Task: find the strain along [0001] under uniaxial stress at which the uniaxial stress of AlInCdO4 (R3m) reaches 1.64 GPa within 0.40 GPa, using PBE calculations in VASP. The search is restricted to the settings -2, -1, +1 and +2 %.

Start at −2 %, which gives −3.57 GPa. More stretching needs more tensile stress. With the value too low, the search moves to −1 %, which gives −1.80 GPa. The last two runs, joined by a straight line, point to about +0.9 %. At +1 %, the closest available, the result is 1.82 GPa. This is within the tolerance of the target, so the search ends.